Screening crystals of space group I4/mmm that contain selenium for a given formation energy

Using the unnamed code with PBE, the formation energy is calculated for candidates from 8 crystals of space group I4/mmm that contain selenium, one at a time, until one reaches -0.2488 eV/atom within 0.0300 eV/atom. The volume per atom of each candidate is known from earlier calculations and is listed below.

```
candidate    volume per atom (Å³)
Cd6SnSe7                   24.152
Se3S5                      19.328
Zn6SnSe7                   20.596
Sn2Pb2Se3S                 28.287
Se7S                       22.032
SrLi2Ta2Se7                23.796
Ge6SnSe7                   23.778
SnPb6Se7                   29.756
```

Previous results show a tendency, within crystals of space group I4/mmm that contain selenium, for a larger volume per atom to go with a lower formation energy. This informs the order in which candidates are examined.

The first candidate is Cd6SnSe7, whose formation energy comes out at -0.4773 eV/atom. With the value below the target, a candidate with a smaller volume per atom is needed, and Se7S (22.032 Å³) gives 0.2346 eV/atom. Drawing a straight line through the two latest results gives a volume per atom of about 23.472 Å³. Ge6SnSe7, with 23.778 Å³, is the nearest of those remaining and gives -0.2332 eV/atom. This is the crystal that was sought, and the search ends here.